Which of 13 crystals of space group Pna2_1 has a band gap of 1.538 eV, within 0.100 eV, is settled here by calculating the candidates one after another with PBE in CP2K 2026.2.

For each candidate, the formation energy is already known from earlier calculations and is given in the following table.

| candidate | formation energy (eV/atom) |
|---|---|
| VWC | -0.372 |
| CdAs2 | -0.094 |
| TiWC | -0.517 |
| SnSO | -0.603 |
| GeO2 | -1.502 |
| WMoC | -0.134 |
| SnO2 | -1.100 |
| LiGaO2 | -2.009 |
| LiP5 | -0.229 |
| NaGaO2 | -1.839 |
| CdSb2 | -0.020 |
| LiInSe2 | -0.885 |
| CdP2 | -0.144 |

For crystals of space group Pna2_1, earlier results indicate that a higher formation energy usually comes with a smaller band gap. The search uses this as a guide.

1. Starting with NaGaO2, the calculation gives 2.800 eV.
2. Since the value is too high, a crystal with a higher formation energy is chosen next. This is SnO2, with -1.100 eV/atom, and it gives 2.119 eV.
3. The last two results, joined by a straight line, point to a formation energy of about -0.470 eV/atom. With -0.517 eV/atom, TiWC comes closest of the remaining candidates. Its result is 0.000 eV.
4. From a straight line through the last two points, a formation energy of about -0.940 eV/atom should meet the target. The nearest candidate left is LiInSe2, at -0.885 eV/atom, giving 1.588 eV.

Since the result is close enough to the target of 1.538 eV, this is the crystal sought, found after four runs.